## Locating a required band gap among crystals that contain oxygen

The question is which of 11 crystals that contain oxygen has a band gap of 1.78 eV, within 0.10 eV. The band gap is calculated for one candidate at a time with r2SCAN-L in VASP 6.6.1. Values of the mean nearest-neighbour distance from earlier calculations are available for all candidates and are collected below.

<table>
<tr><th>candidate</th><th>structure</th><th>mean nearest-neighbour distance (Å)</th></tr>
<tr><td>SiO2</td><td>P6_322</td><td>1.607</td></tr>
<tr><td>GeO2</td><td>P3_121</td><td>1.755</td></tr>
<tr><td>GeO2</td><td>rutile</td><td>1.888</td></tr>
<tr><td>La2CuO4</td><td>I4/mmm</td><td>2.213</td></tr>
<tr><td>SrLaZr2O6</td><td>I-42m</td><td>2.204</td></tr>
<tr><td>SiSn3O8</td><td>P3</td><td>1.802</td></tr>
<tr><td>ScNbO4</td><td>P2/c</td><td>1.948</td></tr>
<tr><td>MgCu3O4</td><td>Pm-3m</td><td>2.104</td></tr>
<tr><td>Si3SnO8</td><td>P3</td><td>1.637</td></tr>
<tr><td>SrLiO2</td><td>P4/mmm</td><td>2.120</td></tr>
<tr><td>MgSc2O4</td><td>R3m</td><td>2.016</td></tr>
</table>

Earlier results show a trend for crystals that contain oxygen: those with a larger mean nearest-neighbour distance mostly have a smaller band gap. Candidates are chosen with this in mind.

Beginning with MgCu3O4, the calculation yields a band gap of 0.00 eV. Since the value falls short of the target, the next candidate should have a smaller mean nearest-neighbour distance. The calculation for GeO2 (rutile), whose mean nearest-neighbour distance is 1.888 Å, gives 1.80 eV. The crystal thus meets the target of 1.78 eV, and the search concludes.